**Tuning the transverse strain of Al4SbAs2P (Pmm2) by strain along [001] under uniaxial stress**

This entry determines, by PBEsol calculations in VASP, the strain along [001] under uniaxial stress at which Al4SbAs2P (Pmm2) attains a transverse strain of -0.148 % within 0.030 %. For this question I am restricted to runs at -1, -0.5, +0.5 and +1 %.

At -1 % the result is 0.339 %. With the value too high at this point, I use the fact that a crystal that is stretched in one direction usually shrinks across it. Accordingly I run -0.5 % next, which gives 0.169 %. From the last two runs, a straight line points to about +0.43 %. At +0.5 %, the nearest available setting, the result is -0.166 %. This result lies close enough to -0.148 %, and the search ends after three runs.